We seek, among 14 point defects in crystals that contain scandium, a crystal with a substitution energy of 1.3 eV to within 0.2 eV. Each candidate is calculated in turn with r2SCAN, using the unnamed plane-wave code. Earlier calculations provide the distance to the site's neighbours for every candidate, as collected below.

| candidate | crystal structure | defect | mean distance to neighbours (Å) |
|---|---|---|---|
| ScN | P6_3/mmc | C-doped, cell of 32 atoms | 2.21 |
| CaSc2O4 | Cmcm | Y-doped, cell of 42 atoms | 2.34 |
| ScAgSn | P-62m | In-doped, cell of 27 atoms | 2.88 |
| ScInCu2O4 | P-3m1 | Sn-doped, −1% biaxial strain in the (0001) plane, cell of 32 atoms | 2.11 |
| Mg3Sc2Ru | P4/mmm | Li-doped, cell of 54 atoms | 3.13 |
| ScCu | CsCl type | Ta-doped, cell of 32 atoms | 2.65 |
| Sc2SeO2 | I4/mmm | Cl-doped, cell of 25 atoms | 3.34 |
| ScZr3Co8 | R3m | Ti-doped, cell of 48 atoms | 2.82 |
| Sc2BiP | P6_3/mmc | As-doped, cell of 32 atoms | 2.83 |
| ScInSi2O7 | C2 | Zn-doped, cell of 44 atoms | 2.16 |
| BaScCuSe3 | Cmcm | Cl-doped, cell of 36 atoms | 2.83 |
| ScZrAgSe4 | Imma | Te-doped, cell of 56 atoms | 2.85 |
| ScInN2 | Pmn2_1 | C-doped, cell of 32 atoms | 2.20 |
| NaSc2AgTe4 | P4/mmm | I-doped, cell of 32 atoms | 3.15 |

Earlier results for point defects in crystals that contain scandium show that those with a larger distance to the site's neighbours mostly have a lower substitution energy. This guides the choice among the candidates. Taking Cl-doped BaScCuSe3 as the first candidate, we obtain a substitution energy of 0.3 eV. This is too low, so a crystal with a smaller distance to the site's neighbours comes next: Ta-doped ScCu, whose distance to the site's neighbours is 2.65 Å. It gives 1.3 eV. This meets the target 1.3 eV within the tolerance, and the search among the crystals concludes after two runs.